# A screen of crystals of three elements for a target longitudinal speed of sound

Among 10 crystals of three elements, we look for one with a longitudinal speed of sound of 3.97 km/s, within 0.10 km/s, calculating the longitudinal speed of sound with PET-OMat-S in UPET 0.3.1 for one candidate at a time. Earlier calculations give the mean nearest-neighbour distance for every candidate, as summarised in the following table.

| candidate | mean nearest-neighbour distance (Å) |
|---|---|
| ZrWN2 (Imm2) | 2.2090 |
| Al12Cu3Pt (Im-3m) | 2.7499 |
| Mn6FeNi (Pm-3) | 2.2766 |
| CoPO4 (P3_121) | 1.5980 |
| GaNi9Ge2 (P-3m1) | 2.5169 |
| NbMoN2 (P6_3/mmc) | 2.2128 |
| Ag2PSe (R-3m) | 2.6516 |
| CdNiSn2 (P-3m1) | 2.6858 |
| Li2VTe2 (P-4m2) | 2.7668 |
| GaCuS2 (P4/mmm) | 2.4937 |

Earlier results for crystals of three elements show that those with a larger mean nearest-neighbour distance mostly have a lower longitudinal speed of sound, and we use this to guide the choice among them.

1. The first candidate is GaCuS2, with a longitudinal speed of sound of 5.24 km/s.
2. The value lies above the target, so we move to Li2VTe2, whose larger mean nearest-neighbour distance of 2.7668 Å should help. It gives 3.02 km/s.
3. A linear estimate from the two latest results points to a mean nearest-neighbour distance around 2.6499 Å, and Ag2PSe (2.6516 Å) is the nearest candidate still left. It gives 4.02 km/s.

This meets the target of 3.97 km/s within the tolerance, so the search ends with this crystal.